We seek the pressure at which NbMoN2 (P-3m1) has a mean nearest-neighbour distance of 2.142 Å, to within 0.001 Å. The mean nearest-neighbour distance is calculated with LDA using VASP 6.6.1. Consider only 0, 5, 10 and 15 GPa, since runs at any other setting are not possible here.

At 0 GPa, the calculation yields 2.160 Å.

With the value too high, the next setting is chosen on the side indicated by the fact that pressure usually brings the atoms closer together. This is 10 GPa, and the result is 2.142 Å.

This lies within the tolerance, and the search ends.